Target: volume per atom of WN (WC type) equal to 10.31 Å³, tolerance 0.04 Å³. Variable: biaxial strain in the (0001) plane. Method: PET-MAD-S 1.6. Program: UPET. Runs are available only at the following settings: -3, -1.5, 0, +1.5 and +3 %.

Run 1, at 0 %: 10.13 Å³. Because stretching a crystal usually gives it more volume, and the value obtained so far is too low, the search moves to +1.5 %. This run gives 10.31 Å³. This meets the target within the tolerance, which concludes the search.